To establish the share of Ga replaced by Si at which the lattice parameter a of Ga2PN (P3m1) equaled 3.5076 Å to within 0.0002 Å, a series of PET-MAD-S 1.6 calculations was run in UPET. Only the settings 0, 5.56, 12.5 and 25 % were available for the calculations.

A first calculation was performed at 0 % and yielded 3.5082 Å.

An extreme setting was used first, and its result was too high. This left settings on one side only. Of these, 5.56 % was calculated next, with a result of 3.5076 Å. The result was accordingly accepted as matching the target of 3.5076 Å, and the search was stopped.